Calculations with PET-MAD-S 1.6 in UPET 0.3.1 determine the share of C replaced by Ge at which SiC (wurtzite) has a shear modulus of 171.04 GPa, to within 6.00 GPa. The available settings are limited to 0, 33.3, 66.7, 83.3 and 100 %.

Run 1 at 33.3 % yields 113.95 GPa. Since the value is too low and a single run gives no direction, the next run is at 66.7 %. Result: 76.08 GPa. The value moved away from the target, so the next run is on the other side, at 0 %. It gives 171.54 GPa. The target was 171.04 GPa. This result is within tolerance, and the search stops here.